# Screening films with (010) faces that contain nitrogen for a wanted ionisation energy

For a set of 11 films with (010) faces that contain nitrogen, the task is to find one with an ionisation energy of 6.36 eV, within 0.10 eV. Candidates are calculated one by one with HSE06 in VASP. All structures used here had first been relaxed with PBE.

The band gap of each candidate is known from earlier calculations and is listed in the table below.

\begin{tabular}{lrrr}
\hline
candidate & crystal structure & film & band gap (eV) \\
\hline
AlBN2(010) & – & 10 Å, Al at the surface & 3.22 \\
YSc2AlN4(010) & C2/m & 8.0 Å & 1.80 \\
Ge2N2O(010) & Cmc2\_1 & 5.8 Å & 2.76 \\
La2YSc2InN6(010) & – & 7 Å, La at the surface & 1.08 \\
YSc2N3(010) & Immm & 4.7 Å & 1.60 \\
ScAlGaN3(010) & Imm2 & 8.8 Å & 3.19 \\
ZnSiN2(010) & Pna2\_1 & 9.5 Å & 3.79 \\
MgSiN2(010) & Pna2\_1 & 16.2 Å & 4.26 \\
ZrSiN2O(010) & Cc & 8.6 Å & 3.67 \\
Sc4AlInN6(010) & Cmmm & 20.2 Å & 1.51 \\
AlAuC2N4(010) & C2/m & 7.9 Å & 3.55 \\
\hline
\end{tabular}

For films with (010) faces that contain nitrogen, earlier results show that a larger band gap mostly goes with a higher ionisation energy, and the choice of candidates followed this trend.

Starting with AlBN2(010), the calculated ionisation energy is 6.00 eV. Because this is too low, we move to a larger band gap and calculate AlAuC2N4(010), whose band gap is 3.55 eV. This gives 6.33 eV. This crystal is therefore the one the search was looking for.